Which of 11 crystals that contain tellurium has a density of 6.296 g/cm³, within 0.090 g/cm³? The density is calculated for one candidate at a time with PET-OMat-S in UPET 0.3.1. The candidates and their mean atomic mass, which is already known, are given below.

| candidate | structure | mean atomic mass (u) |
|---|---|---|
| HgTe | wurtzite | 164.09 |
| Ge2PbTe3 | Immm | 122.54 |
| MgMnTeSe | Cm | 71.45 |
| CdTe | NiAs type | 120.00 |
| SnTeO4 | Cmmm | 51.72 |
| Cd8Te7S | Pmmm | 114.03 |
| SnSb2Te2Se2 | R-3m | 110.77 |
| Ge2Sb2Te5 | Cm | 114.09 |
| Zn5Te2S3 | I-4m2 | 67.83 |
| Zn2Cd3TeSe4 | Cm | 91.15 |
| Pb6Te3SeS2 | Pmmm | 147.42 |

Previous calculations on crystals that contain tellurium show that a higher density is mostly found together with a higher mean atomic mass. The next candidate is chosen with this in mind.

For the first candidate, Zn5Te2S3, the density comes out as 4.756 g/cm³. The last value being too low, CdTe follows, with a higher mean atomic mass of 120.00 u. It returns 6.805 g/cm³. A straight line through the last two results puts the target at a mean atomic mass of about 107.04 u. Of the remaining candidates, SnSb2Te2Se2 comes closest (110.77 u), and it gives 6.344 g/cm³. This candidate satisfies the target within the tolerance, which completes the search after three runs.